# Setting the Fermi velocity of AuPd2 (Immm) through the shear strain between [100] and [010]

Which shear strain between [100] and [010] gives AuPd2 (Immm) a Fermi velocity of 2.92 ×10⁵ m/s, within 0.01 ×10⁵ m/s? Runs with PBE in CP2K 2026.2 settle the question. Calculations are available only at the following settings: 0, +2.25, +4.5 and +6.75 %.

The run at +4.5 % comes first and gives 2.86 ×10⁵ m/s.

Since the value is too low and its trend unknown, a second run is made at +6.75 %. It yields 2.91 ×10⁵ m/s. The result meets the target of 2.92 ×10⁵ m/s within the tolerance, so no further run is needed. The search took two runs.